Aim: among 10 films that contain indium, find one with a surface energy of 0.83 J/m², within 0.02 J/m². Candidates are calculated one by one with PET-OMat-S in UPET.

From earlier calculations, the candidates have the following mean nearest-neighbour distances:

```
candidate       crystal structure    film  mean nearest-neighbour distance (Å)
La2InNi2(101)              P4/mbm   5.2 Å                               2.5460
Y2ScInN4(100)              I4/mmm   9.5 Å                               2.2751
GaInO3(10-10)            P6_3/mmc  11.5 Å                               1.9960
In3AsP2(100)                I-4m2   6.4 Å                               2.5875
AlIn(101)                  P4/mmm   5.1 Å                               2.9984
In3SbP2(100)                I-4m2   8.6 Å                               2.6173
InSn(010)                    C2/m   5.7 Å                               2.9631
Ga3In2As5(100)                 C2  13.8 Å                               2.5484
GaIn2N3(100)               Cmc2_1  15.6 Å                               2.0319
AlGaInSb3(100)               Imm2   8.9 Å                               2.7225
```

Earlier results for films that contain indium show that a larger mean nearest-neighbour distance mostly goes with a lower surface energy, which guides the choice.

1. The first candidate, In3AsP2(100), gives 0.56 J/m².
2. To go up, the next choice is Y2ScInN4(100), whose mean nearest-neighbour distance of 2.2751 Å is smaller. It gives 0.84 J/m².

With this result the search has found its crystal, after two runs.